The goal is the strain along [0001] under uniaxial stress that brings the minimum optical phonon frequency of YSc2N3 (P-3m1) to 151.1 cm⁻¹, within 0.8 cm⁻¹. We calculate with PBE in the unnamed plane-wave code. A run is possible at -2, -1, 0, +1 and +2 %, and at no setting in between or beyond.

The first run, at +2 %, gives 135.7 cm⁻¹. The search opens at the extreme setting, and the result falls short of the target. Settings on one side are all that is left, and the next run, at +1 %, yields 139.4 cm⁻¹. A straight line through the two latest runs hits the target at roughly -2.2 %. At -2 %, the nearest available setting, the result is 151.1 cm⁻¹. This value falls within the tolerance of the target, so the search ends here after three runs.